### Selecting from crystals that contain magnesium by effective hole mass

The task is to find, among 11 crystals that contain magnesium, a crystal whose effective hole mass is 1.6 mₑ, within 0.1 mₑ. Each candidate is calculated in turn with PBEsol as implemented in Quantum ESPRESSO 7.5. The minimum direct gap of each candidate is known from earlier calculations and is listed in the following table.

```
candidate     structure  minimum direct gap (eV)
Mg3ZnSi4N8           P1                     4.18
MgZnCd2S4            Cm                     1.60
SrMgO4             I422                     2.77
Mg4CdSe2S3          R3m                     2.11
MgS           rock salt                     3.70
K2MgCl2F2        I4/mmm                     5.28
MgSc2Se4         spinel                     1.00
Mg5HgTeSe5         P3m1                     0.52
MgZnGeO3           P3m1                     1.03
MgS         zinc blende                     3.33
BaMgSO              R3m                     2.52
```

Earlier results for crystals that contain magnesium show a tendency for the effective hole mass to be larger when the minimum direct gap is larger. This is used to guide the selection.

1. We start with MgS (zinc blende), which gives 0.7 mₑ.
2. The value falls short of the target, so we turn to a larger minimum direct gap and calculate K2MgCl2F2 (5.28 eV), which yields 1.6 mₑ.

This crystal is therefore the one that was sought, and the search ends after two runs.